Screening point defects in crystals that contain tungsten by change in volume per atom

Using PBE+D3(BJ) in the unnamed code, we calculate the change in volume per atom of 9 point defects in crystals that contain tungsten one at a time until one lies within 0.2 % of -1.0 %. The following table gives the distance to the site's neighbours of the candidates, taken from earlier calculations.

| candidate | crystal structure | defect | mean distance to neighbours (Å) |
|---|---|---|---|
| W2Mo2Te5Se3 | Pm | 20% Sb | 2.75 |
| W3MoS8 | Pmm2 | N-doped, cell of 24 atoms | 2.00 |
| WSeS | P-6m2 | Bi-doped, cell of 24 atoms | 2.87 |
| W2Se3S | P3m1 | Nb-doped, cell of 24 atoms | 2.51 |
| WTeS | R3m | As-doped, cell of 36 atoms | 2.55 |
| NbWTeSe3 | P3m1 | Bi-doped, cell of 24 atoms | 2.97 |
| WMo3S8 | Pmm2 | Sb-doped, cell of 24 atoms | 2.77 |
| NbWTe4 | Cm | P-doped, cell of 36 atoms | 2.43 |
| W3MoTe4S4 | Pm | Br-doped, cell of 24 atoms | 2.59 |

Earlier results for point defects in crystals that contain tungsten suggest a rule. Those with a larger distance to the site's neighbours mostly show a larger change in volume per atom, and this steers the choice.

Starting with As-doped WTeS, we get -0.2 %. The value is too high. P-doped NbWTe4, with a smaller distance to the site's neighbours of 2.43 Å, comes next and gives -0.9 %. This crystal is the one that was looked for, and the search ends.